The question is which of 8 crystals of space group C2 has a band gap of 2.05 eV, within 0.04 eV. The band gap is calculated for one candidate at a time with PBE+D3(BJ) in SIESTA 5.4.2. Already known for all candidates, the mean atomic mass is listed below.

| candidate | mean atomic mass (u) |
|---|---|
| In2AgAuI2N2 | 102 |
| Se5S | 71 |
| Te5Se | 119 |
| Zn2BeHgTe4 | 106 |
| TeSe11 | 83 |
| Se2S | 63 |
| ZnCdP2S6 | 43 |
| MgZn3Cd2O6 | 45 |

Guiding the choice is a trend seen in earlier results for crystals of space group C2, where a higher mean atomic mass mostly goes with a smaller band gap. The search opens with Se5S, which gives 0.53 eV. The value lies below the target, so the search turns to a lower mean atomic mass and takes ZnCdP2S6, at 43 u. This gives 2.04 eV. Its value matches the target of 2.05 eV within the tolerance, so the search ends here.